## Adjusting share of Li replaced by Na to reach a given Young's modulus in LiCl (rock salt)

The share of Li replaced by Na that brings the Young's modulus of LiCl (rock salt) to 41.64 GPa ± 1.00 GPa is sought, using PBEsol in VASP. Runs are possible only at 0, 25, 50, 75 and 100 %.

The first run, at 0 %, gives 58.48 GPa. The first run already used a setting at the end of the range, and its value came out too high. That leaves only the settings on one side of it, so the next run uses 25 %. It gives 51.18 GPa. A straight line through the last two runs reaches the target near 58 %. The nearest available setting, 50 %, gives 45.75 GPa. A linear estimate from the last two runs puts the target at about 69 %. The run at 75 %, the closest setting, gives 41.46 GPa. The result lies within the tolerance, and no further runs are needed.